# Exercise: screening crystals that contain oxygen for a chosen mean nearest-neighbour distance

Which of 13 crystals that contain oxygen has a mean nearest-neighbour distance of 1.9373 Å, within 0.0200 Å? I calculate the mean nearest-neighbour distance with vdW-DF2 in SIESTA, one candidate at a time. Below is the mean atomic mass of all candidates, known before the search.

| candidate | structure | mean atomic mass (u) |
|---|---|---|
| NaIO2F2 | Cmcm | 36.6 |
| Li2TaNbO6 | R3 | 38.4 |
| SrZrO3 | Cm | 45.4 |
| NiO2 | P-3m1 | 30.2 |
| In2Si2O7 | C2/m | 36.2 |
| BaSrHf2O6 | Fm-3m | 67.8 |
| Ti8O13 | R-3 | 28.1 |
| Ca2ZnCdO4 | P-42m | 40.2 |
| Ta2Zn2O7 | C2/m | 55.0 |
| BaSrHfNbO6 | Pmmm | 59.2 |
| LiNbO3 | R3c | 29.6 |
| KBrO3 | P2_1/m | 33.4 |
| ZnBe3O4 | Amm2 | 19.6 |

For crystals that contain oxygen, a higher mean atomic mass has mostly gone with a larger mean nearest-neighbour distance in earlier results, and this guides my choice. My first calculation is for BaSrHfNbO6, which gives 2.2656 Å. Too high. The next candidate should have a lower mean atomic mass, so I pick KBrO3 (33.4 u), which gives 1.9626 Å. By a straight line through the two latest results, the target should lie at a mean atomic mass near 31.2 u. The remaining crystal closest to this is NiO2 (30.2 u). Its result is 1.9336 Å. I have found my crystal. NiO2 comes to 1.9336 Å, after three runs in total.